To find out which biaxial strain in the (0001) plane gives MgCdTe2 (R3m) a density of 4.736 g/cm³, within 0.006 g/cm³, we carry out a series of PBEsol calculations in VASP 6.6.1. Calculations are available only at the following settings: -0.75, 0, +0.75 and +1.5 %.

Starting at 0 %, the result is 4.814 g/cm³. With the result too high, we can rely on a simple physical fact: stretching a crystal usually lowers its density. The setting that this suggests next is +0.75 %, and it gives 4.773 g/cm³. A straight line through the last two runs reaches the target at about +1.43 %. The nearest available setting is +1.5 %, which gives 4.733 g/cm³. The result lies within the tolerance of the target value, so no further runs are needed.